The aim is to find which of 8 crystals that contain oxygen has a minimum direct gap of 0.5 eV, within 0.1 eV. The minimum direct gap is calculated for one candidate at a time with PBE+D3 in CP2K. The calculations use geometries relaxed earlier with LDA. The following table gives the known mean atomic mass of each candidate.

<table>
<tr><th>candidate</th><th>structure</th><th>mean atomic mass (u)</th></tr>
<tr><td>AlInO3</td><td>R3c</td><td>38.0</td></tr>
<tr><td>BaCO3</td><td>Pnma</td><td>39.5</td></tr>
<tr><td>MgZn2CdO4</td><td>Pm</td><td>41.4</td></tr>
<tr><td>LaAlO3</td><td>R-3c</td><td>42.8</td></tr>
<tr><td>Ag2SiTeO6</td><td>R3</td><td>46.7</td></tr>
<tr><td>SiO2</td><td>P4_32_12</td><td>20.0</td></tr>
<tr><td>Ge4SN4O</td><td>Cm</td><td>39.5</td></tr>
<tr><td>MgGaInO4</td><td>R3m</td><td>39.0</td></tr>
</table>

The candidates are crystals that contain oxygen. For such crystals that contain oxygen, earlier results link a higher mean atomic mass with a smaller minimum direct gap in most cases. The choice relies on this link.

The first calculation, for MgGaInO4, yields a minimum direct gap of 2.5 eV.

The result is too high, so the next candidate has a higher mean atomic mass: Ag2SiTeO6, at 46.7 u. It gives 0.5 eV.

This crystal is the one that was looked for, and the search ends here.